The task is to find which of 12 crystals with the cubic perovskite structure that contain fluorine has a lattice parameter a of 4.63 Å, within 0.02 Å. The lattice parameter a is calculated for one candidate at a time, with PBE in VASP.

The following table gives the mean atomic mass of each candidate, known beforehand.

\begin{tabular}{lr}
\hline
candidate & mean atomic mass (u) \\
\hline
RbMnF3 & 39 \\
BaInF3 & 62 \\
KCoF3 & 31 \\
CsCdF3 & 60 \\
CsHgF3 & 78 \\
BaCuF3 & 52 \\
RbFeF3 & 40 \\
CsNaF3 & 43 \\
MnTlF3 & 63 \\
KZnF3 & 32 \\
CsMnF3 & 49 \\
NaMnF3 & 27 \\
\hline
\end{tabular}

Among crystals with the cubic perovskite structure that contain fluorine, a higher mean atomic mass mostly goes with a larger lattice parameter a. The search uses this to pick candidates.

1. BaCuF3 is calculated first. It gives 4.28 Å.
2. The value is below the target. The next candidate should have a higher mean atomic mass. CsHgF3 has 78 u, and it gives 4.67 Å.
3. The value is above the target. The next candidate should have a lower mean atomic mass. MnTlF3 has 63 u, and it gives 4.30 Å.

The search ends without a match. The results so far place the wanted mean atomic mass between 63 u and 78 u. None of the untried candidates has a mean atomic mass in that range. The closest result is that of CsHgF3, at 4.67 Å. The search used three runs in total.